To find a crystal among 9 films with (010) faces whose ionisation energy equals 7.21 eV within 0.04 eV, we calculated the ionisation energy candidate by candidate using PBE0@PBE in GPAW 26.7.0. Prior to these calculations, the crystal structures were relaxed with r2SCAN.

Values of the band gap for all candidates are available from earlier calculations and are listed below.

| candidate | crystal structure | film | band gap (eV) |
|---|---|---|---|
| NaNO2(010) | Imm2 | 13.6 Å | 4.635 |
| Si2Ge3Sn(010) | Imm2 | 18.2 Å, H-capped | 1.755 |
| AlGaIn4N6(010) | Cm | 15.3 Å | 2.290 |
| Al4As3P(010) | Cm | 9.9 Å | 3.016 |
| Li5AlO4(010) | Pmmn | 6.4 Å | 5.263 |
| Cd5HgS6(010) | Cm | 18.9 Å | 2.638 |
| Al3As2P(010) | Imm2 | 6.0 Å | 1.838 |
| CaC2(010) | C2/c | 8.2 Å | 4.270 |
| Nb2O5(010) | Pmmn | 19.3 Å | 3.887 |

Earlier results for films with (010) faces show that those with a larger band gap mostly also have a higher ionisation energy, and this trend guided the choice among the candidates.

The search started with NaNO2(010), whose ionisation energy comes out as 7.95 eV. The value exceeds the target, and we therefore selected Nb2O5(010), whose band gap of 3.887 eV is smaller. Its calculation gives 7.40 eV. As the value lies above the target, the search continued with Al4As3P(010), which has a smaller band gap of 3.016 eV and gives 6.29 eV. With the aim of reaching 7.21 eV, the search was guided by a rule that, together with the values computed so far, narrows the band gap of the wanted crystal to between 3.016 eV and 3.887 eV. Since no candidate left untried has a band gap in this window, the search stops at this point. In three runs, the nearest value was 7.40 eV, found for Nb2O5(010).